Which of 9 crystals that contain zinc has an effective electron mass of 0.38 mₑ, within 0.01 mₑ? Each candidate is calculated in turn. The calculations use PBE in SIESTA 5.4.2.

The minimum direct gap of every candidate is known from earlier calculations. It is listed below.

| candidate | structure | minimum direct gap (eV) |
|---|---|---|
| Zn3Cd5Se8 | Cm | 0.68 |
| Ca2ZnCdO4 | Cm | 1.61 |
| ZnHg2Pb3Te6 | P3m1 | 0.46 |
| TiZn2SnO6 | R3 | 2.43 |
| ZnCd3Se2S2 | Pm | 0.77 |
| Mg3ZnHg2Te6 | P3m1 | 0.76 |
| MgZnO2 | Pm | 1.81 |
| HfZnO3 | R3c | 3.54 |
| MgZn5Sn2Te8 | P3m1 | 1.15 |

Earlier results for crystals that contain zinc show a trend. Those with a larger minimum direct gap mostly have a larger effective electron mass. This guides the choice. The rule applies only to crystals that contain zinc.

1. The search starts with MgZnO2. The result is 0.26 mₑ.
2. The result is below the target. So a crystal with a larger minimum direct gap comes next: TiZn2SnO6, at 2.43 eV. It yields 0.38 mₑ.

This crystal is the one sought. The search ends.